For SrZrO3 (Pnma), we seek the strain along [010] under uniaxial stress giving a volume per atom of 13.960 Å³, with a tolerance of 0.010 Å³, from rigid-ion Morse calculations carried out in LAMMPS. Calculations are available only at -1.5, -0.75, 0, +0.75 and +1.5 %.

The calculation at 0 %, the starting point, gives 14.027 Å³.

The value so far is too high. Since stretching a crystal usually gives it more volume, the next run used −0.75 %, which gave 13.966 Å³.

The result meets the target of 13.960 Å³ within the tolerance, ending the search after two runs.